The question is which of 11 crystals of three elements has a shear modulus of 92 GPa, within 3 GPa. I calculated the shear modulus for one candidate at a time, with rigid-ion Morse in LAMMPS 22 Jul 2025. From earlier calculations we have the volume per atom for each candidate:

```
candidate         volume per atom (Å³)
ZrSn3O8 (R-3)                     11.2
Mg3MnO4 (C2/m)                     9.9
Mg3ZnO4 (P-43m)                   12.0
Mg4CoO5 (Immm)                     9.5
CaZn2O3 (I4/mmm)                  11.0
ZrTiO4 (R-3m)                     10.5
CaZn5O6 (R3)                      12.4
MgZnO2 (R-3m)                      9.3
SnSiO4 (Pnc2)                     10.5
BaMg3O4 (Pm-3m)                   13.3
SrCa3O4 (C2/m)                    14.4
```

The choice was guided by earlier results for crystals of three elements. In those, a larger volume per atom mostly came with a lower shear modulus.

I started with Mg3ZnO4, which gives 32 GPa. This falls short. MgZnO2 has a smaller volume per atom, 9.3 Å³, so I tried it next. It gives 107 GPa. A straight line through the last two results puts the target at a volume per atom of about 9.8 Å³. Mg3MnO4 comes nearest among those left, at 9.9 Å³. It gives 93 GPa. That matches the target of 92 GPa. The search ends with this crystal, after three runs.